# Zr2CN (C2/m): setting the formation energy by share of Zr replaced by Hf

For Zr2CN (C2/m), the question is which share of Zr replaced by Hf gives a formation energy of -1.253 eV/atom, to within 0.005 eV/atom. It is answered with MACE-MPA-0 calculations in MACE 0.3.16. Only the following settings can be calculated: 0, 33.3, 66.7, 83.3 and 100 %.

The first run, at 100 %, gives -1.347 eV/atom. An extreme setting was tried first and gave too low a value. The remaining options all lie on one side, so 66.7 % comes next: -1.319 eV/atom. That moved towards the target but fell short. Going further, to 33.3 %, gives -1.277 eV/atom. By a linear estimate the target lies at about 14 %. The nearest setting is 0 %, and it returns -1.253 eV/atom. This is within the tolerance, so the search ends.